The aim is to find the biaxial strain in the (0001) plane that brings the band gap of ZrC (P6_3mc) to 0.476 eV, within 0.004 eV. We answer this with PBEsol in VASP 6.6.1. The available settings are limited to -3, -2, -1 and 0 %.

Our starting point is -3 %, with a result of 0.454 eV. Since the first run starts from the edge of the range and gives too low a value, the search can only move one way. The run with -2 % follows and gives 0.477 eV. The result meets the target of 0.476 eV within the tolerance, so the search stops after two runs. An interpolation between the runs places exactly 0.476 eV at about -2.04 %.